In this exercise we look among 9 crystals that contain hydrogen for one with a maximum zone-centre phonon frequency without LO shift of 793 cm⁻¹, within 100 cm⁻¹. The maximum zone-centre phonon frequency without LO shift is calculated for one candidate at a time with PBE+D3(BJ) in Quantum ESPRESSO.

Earlier calculations already give the volume per atom for each candidate, as listed in the following table.

| candidate | structure | volume per atom (Å³) |
|---|---|---|
| K5PH2 | P4/mmm | 30.20 |
| CaH2O2 | P-3m1 | 10.64 |
| RbHO | P2_1/m | 17.00 |
| SrHCl | P4/nmm | 19.04 |
| Rb5PH2 | P4/mmm | 36.60 |
| Li5PH2 | P4/mmm | 12.51 |
| Na5PH2 | P4/mmm | 20.70 |
| H2O | I4_1/amd | 6.33 |
| NaHO | P2_1/m | 10.07 |

The choice of candidates is guided by earlier results for crystals that contain hydrogen, in which a larger volume per atom mostly comes with a lower maximum zone-centre phonon frequency without LO shift.

We start with CaH2O2, whose maximum zone-centre phonon frequency without LO shift comes out as 3801 cm⁻¹. Since we are above the target, the next candidate should have a larger volume per atom. We choose K5PH2, whose volume per atom is 30.20 Å³, and get 703 cm⁻¹. This crystal is therefore the one we were looking for, and the search ends here.